**Mg2OsH6 (Fm-3m): adjusting biaxial strain in the (111) plane to reach a required volume per atom**

At which biaxial strain in the (111) plane does the volume per atom of Mg2OsH6 (Fm-3m) reach 8.4 Å³, within 0.1 Å³? This is answered by calculations with PBEsol in VASP. Runs can be carried out at -1.5, 0, +1.5 and +3 %, and at no other setting.

The search starts at 0 %. The result there is 8.0 Å³. The value so far is too low. Since stretching a crystal usually gives it more volume, the next setting is +1.5 %, which gives 8.2 Å³. A straight line through the last two points puts the target near +3.0 %. We run at +3 %, the nearest available setting, and obtain 8.4 Å³. This agrees with the target of 8.4 Å³ to within the tolerance, which ends the search after three runs.